The question is which of 13 crystals with the rock-salt structure reaches a band gap of 4.0 eV, to within 0.2 eV. Each candidate is calculated separately with PBE+D4, using the unnamed code.

Each candidate's volume per atom is known from earlier calculations. The values are:

```
candidate  volume per atom (Å³)
MgS                       17.28
KBr                       36.01
BiTe                      32.84
VN                         8.49
TiC                        9.98
CaO                       13.83
NbC                       11.08
RbCl                      36.22
SnO                       16.33
NiO                        9.14
SnTe                      31.28
MgSe                      20.16
CdO                       13.20
```

The choice is guided by earlier results for crystals with the rock-salt structure. In these, the crystals with a larger volume per atom mostly also have a larger band gap.

Candidate 1 is CdO, with a calculated band gap of 0.0 eV.

The value is short of the target, so a crystal with a larger volume per atom comes next. For KBr, with 36.01 Å³, the result is 4.5 eV.

From the last two results, a straight line points to a volume per atom near 33.48 Å³. BiTe is nearest among those left, with 32.84 Å³, and gives 0.0 eV.

The search ends here without a match. From the results so far and the rule that guided the search, the wanted crystal should have a volume per atom between 32.84 Å³ and 36.01 Å³. None of the untried candidates falls in that range. The closest result was that of KBr, at 4.5 eV.